This section asks which biaxial strain in the (100) plane gives Te6H2C7 (P-1) a volume per atom of 21.532 Å³, within 0.030 Å³. Each run is an HSE06+D3 calculation in VASP 6.6.1. The choice is restricted to the settings -1, -0.5, 0, +0.5 and +1 %, since runs are possible at these values only.

We start at 0 %, which gives 21.830 Å³. It is well established that stretching a crystal usually gives it more volume. With the current value too high, the sensible next choice is -0.5 %, and it yields 21.668 Å³.

From a linear estimate based on the last two runs, the target lies at about -0.92 %. Running at -1 %, the nearest available setting, yields 21.516 Å³. With the result inside the tolerance around the target of 21.532 Å³, the search is complete.